Finding the biaxial strain in the (001) plane that gives Ba2CaTi3O9 (Amm2) the wanted density

Goal: find the biaxial strain in the (001) plane at which Ba2CaTi3O9 (Amm2) has a density of 5.098 g/cm³, give or take 0.010 g/cm³. Method: PBE in Quantum ESPRESSO 7.5. The settings we could run are -1.5, -0.75, 0, +0.75 and +1.5 %. Nothing in between was computed.

Starting point 0 %, result 5.156 g/cm³. The value so far is too high. Since stretching a crystal usually lowers its density, the next run goes to +1.5 %, which gives 5.050 g/cm³. Drawing a straight line through the last two results puts the target near +0.82 %. I ran the nearest setting, +0.75 %, and got 5.103 g/cm³. That is within the tolerance, so the search stops here.